# Finding the pressure at which SrZrAl2O6 (P4/mmm) reaches a target density

At which pressure does the density of SrZrAl2O6 (P4/mmm) come to 5.42 g/cm³, within 0.01 g/cm³? This was determined from rigid-ion Morse calculations in LAMMPS 22 Jul 2025. Within this study, runs can be made at 0, 2, 4, 6 and 8 GPa and at no other setting.

Our initial setting of 4 GPa gives 5.47 g/cm³.

At this stage the result was too high. It is known that pressure raises the density, so 0 GPa was chosen next, giving 5.37 g/cm³.

From a straight line through the two most recent points, the target lies at roughly 2.0 GPa. At 2 GPa, the closest setting available, we obtain 5.42 g/cm³.

This lies within the tolerance, and the search for 5.42 g/cm³ ended after three runs.